The task is to find the biaxial strain in the (0001) plane at which GaInN2 (P3m1) has a Poisson's ratio of 0.3051, within 0.0020. Each trial is a PBEsol calculation in Quantum ESPRESSO 7.5. It should be borne in mind that the computations are limited to -3, -2, -1 and 0 %.

A first calculation at 0 % yields 0.3014. With the first run made at a limit of the range and its value too low, settings on only one side are left for consideration. -2 % is selected next. The result is 0.3182. The runs at -2 % and 0 % bracket the target. A run at -1 %, inside that interval, yields 0.3095. The target of 0.3051 lies between the results for -1 % and 0 %, which are neighbouring settings, but neither result is within the tolerance. The closer of the two is 0 %, with 0.3014. A straight line between the two results reaches the target at about -0.5 %.